### Finding a target shear modulus among crystals of space group R3m

The task is to find, among 10 crystals of space group R3m, a crystal with a shear modulus of 43 GPa, within 1 GPa. We calculate the shear modulus for one candidate after another, with PET-OMat-S in UPET 0.3.1.

From earlier calculations, the mean nearest-neighbour distance of each candidate is already known. The values are listed below.

| candidate | mean nearest-neighbour distance (Å) |
|---|---|
| MnCd4Te4Se | 2.7738 |
| Co3Sn2SeS | 2.3297 |
| Mn2FeCuSb2 | 2.5419 |
| Ga6BSb4As3 | 2.4752 |
| LaZnFeO4 | 2.0260 |
| HfWSiC | 2.2991 |
| GeSn2C | 2.3472 |
| PbSnS3 | 2.6439 |
| Ga4InAs5 | 2.5051 |
| TiSn3Te4S4 | 2.6446 |

Earlier results for crystals of space group R3m show that those with a larger mean nearest-neighbour distance mostly have a lower shear modulus. We use this to guide the choice of candidates.

The first candidate is HfWSiC, and its shear modulus comes out as 37 GPa. That lies below the target, so we look for a smaller mean nearest-neighbour distance. The choice is LaZnFeO4, whose mean nearest-neighbour distance is 2.0260 Å, and the result is 43 GPa. With this, the target of 43 GPa is met, and the search among the crystals ends.